We screen 9 crystals of space group F-43m that contain oxygen for a band gap of 6.4 eV, allowing 0.2 eV, with sequential HSE06 calculations in the unnamed code. The crystal structures come from a prior relaxation with PBEsol. For every candidate, the mean atomic mass is already known and appears in the table below.

```
candidate,mean atomic mass (u)
ZnCdNi4O8,39
KEuHfWO6,65
BaSrFeBiO6,59
TiZn4SiO8,33
ZrSiO4,31
HfGeO4,53
TiSiO4,23
BaSrZrHfO6,59
SnSiO4,35
```

The choice of candidates follows a trend seen in earlier results for crystals of space group F-43m that contain oxygen. In these, a higher mean atomic mass usually comes with a smaller band gap.

We start with ZnCdNi4O8 and obtain a band gap of 0.0 eV. Since the result is too low, the next candidate has a lower mean atomic mass. ZrSiO4 (31 u) gives 6.4 eV. The value matches the target of 6.4 eV within the tolerance, so this crystal ends the search after two runs.